**Picking a crystal by mean nearest-neighbour distance from among crystals that contain germanium**

The question here is which of 9 crystals that contain germanium has a mean nearest-neighbour distance of 2.545 Å, within 0.040 Å. We calculate the mean nearest-neighbour distance one candidate at a time with optB88-vdW in VASP.

To guide the choice we have the mean atomic mass for all candidates, as listed here.

```
candidate	structure	mean atomic mass (u)
MoGe	P2_13	84.3
Ge2Sn3	R-3m	100.3
GeBiSbTe4	I-4m2	130.5
GeSeS	P3m1	61.2
GeBi3SbTe7	P3m1	142.9
Ge2Bi2O7	Fd-3m	61.4
Si4GeC3	P3m1	27.6
GeBi3SbSe7	P3m1	114.5
GeBi3SbS7	P3m1	87.1
```

Earlier results for crystals that contain germanium show that those with a higher mean atomic mass mostly have a larger mean nearest-neighbour distance, and we use this to guide the choice.

1. Starting with Ge2Sn3, the mean nearest-neighbour distance is 2.690 Å.
2. Too high. GeBi3SbS7, whose mean atomic mass is 87.1 u, is lower in mean atomic mass and gives 2.760 Å.
3. GeBi3SbS7 doesn't follow the rule of thumb, since its result lies further from the target. So there is more to it than the mean atomic mass. Since the result was above the target, we moved to a lower mean atomic mass and took Ge2Bi2O7 (61.4 u), which gave 2.038 Å.
4. The linear estimate from the last two results is a mean atomic mass of about 79.4 u. We take MoGe (84.3 u), the closest one left, and get 2.514 Å.

That settles it: this is the crystal we were looking for, found after four runs.